## Searching crystals that contain sulfur for a target effective hole mass

Out of 11 crystals that contain sulfur, we want one whose effective hole mass comes to 0.296 mₑ, with a tolerance of 0.010 mₑ. The effective hole mass is computed with rev-vdW-DF2 in CP2K 2026.2, one candidate after another. Before running these calculations, we relaxed all structures with PBE+D3(BJ). We start from the band gap of each candidate, which earlier calculations provide. The table shows the values.

| candidate | band gap (eV) |
|---|---|
| Ga4SeS3 (P-6m2) | 1.1 |
| Cu2WSe2S2 (Fmm2) | 1.2 |
| HfSn3SeS7 (P3m1) | 0.6 |
| Sn3Se5S (P3m1) | 0.4 |
| Hf4Se7S (Cm) | 0.3 |
| Zr3Hf4TiS16 (P-3m1) | 0.4 |
| In3Se2S (Cm) | 0.3 |
| ZrHfSn2Se2S6 (P3m1) | 0.4 |
| ZrHf2Se2S4 (C2/m) | 0.6 |
| Hf5Se4S6 (Cm) | 0.6 |
| W2MoSeS5 (Cm) | 0.8 |

The choice is guided by what earlier results show for crystals that contain sulfur: where the band gap is larger, the effective hole mass is mostly larger as well.

We start with Ga4SeS3, which gives 0.314 mₑ. The value is above the target, so we go to a smaller band gap. W2MoSeS5, with 0.8 eV, gives 0.656 mₑ. The result for W2MoSeS5 breaks the rule of thumb, a reminder that the band gap is not the only factor. The search continues. Since the result is too high, the next candidate should have a smaller band gap. We take Hf4Se7S (0.3 eV) and get 0.290 mₑ. This is the one we were looking for, found after three runs.